Our goal is a lattice parameter c of 38.3866 Å for Zr2HfNb2N5 (R3m), within 0.0300 Å, and the setting we can change is the pressure. We find it by running PBE calculations in the unnamed code. To answer this, we work with a short list of settings: 0, 4, 8, 12 and 16 GPa. No other settings can be used for the runs.

To start, we run the calculation at 0 GPa. It gives 39.0571 Å. Let us use what we know from physics. The current value is too high, and pressure usually shortens the lattice parameters. That points us toward 8 GPa, and the calculation gives 38.7109 Å. The last two runs define a straight line, and that line reaches the target near 15.5 GPa. The closest setting on offer is 16 GPa. It gives 38.4045 Å. We have reached 38.3866 Å within the tolerance, and the search ends here.